**The biaxial strain in its plane at which BiSb3Te6 (single layer) reaches a target electron affinity**

At which biaxial strain in its plane does the electron affinity of BiSb3Te6 (single layer) come to 4.33 eV, within 0.01 eV? Calculations with PBEsol in GPAW are used to answer this. Calculations are available only at the following settings: 0, +0.5, +1 and +1.5 %.

The first setting tried is +1.5 %, and the value there is 4.57 eV. With the first value too high at an end of the available range, all remaining settings lie on one side of it. Next comes +1 %, at which the result is 4.49 eV. A straight line through the last two runs reaches the target at about 0.00 %. The nearest available setting is 0 %, which gives 4.33 eV. This is within the tolerance, and the search ends after three runs.